I search 10 crystals that contain hafnium for a shear modulus of 37.6 GPa, within 5.0 GPa. Each candidate gets its own WC calculation in SIESTA 5.4.2. The mean nearest-neighbour distance of each candidate is known from earlier calculations and appears in the table below.

\begin{tabular}{lr}
\hline
candidate & mean nearest-neighbour distance (Å) \\
\hline
HfCdN2 (I4\_1/amd) & 2.208 \\
CsHfTlF6 (P3m1) & 2.199 \\
CsKHfF6 (P3m1) & 2.192 \\
HfN (WC type) & 2.285 \\
Li2HfF6 (P-31m) & 2.009 \\
HfRu (CsCl type) & 2.783 \\
HfC (rock salt) & 2.307 \\
HfC (zinc blende) & 2.166 \\
HfVF6 (Fm-3m) & 1.999 \\
HfO2 (rutile) & 2.079 \\
\hline
\end{tabular}

I let earlier results for crystals that contain hafnium guide the choice. In those, the shear modulus is mostly higher where the mean nearest-neighbour distance is larger.

First comes HfRu. Its shear modulus is 105.5 GPa.

Since the result lies above the target, I pick HfC (rock salt), whose mean nearest-neighbour distance is smaller at 2.307 Å. It gives 192.2 GPa.

Against the rule of thumb, HfC (rock salt) takes me further from the target. Clearly more than the mean nearest-neighbour distance matters. Since the result lies above the target, I pick HfVF6, whose mean nearest-neighbour distance is smaller at 1.999 Å. It gives 29.2 GPa.

The linear estimate from the last two results points to a mean nearest-neighbour distance of about 2.015 Å. Li2HfF6 is nearest among those left, with 2.009 Å, and comes out at 40.0 GPa.

This lies within the tolerance, so the search ends with this crystal after four runs.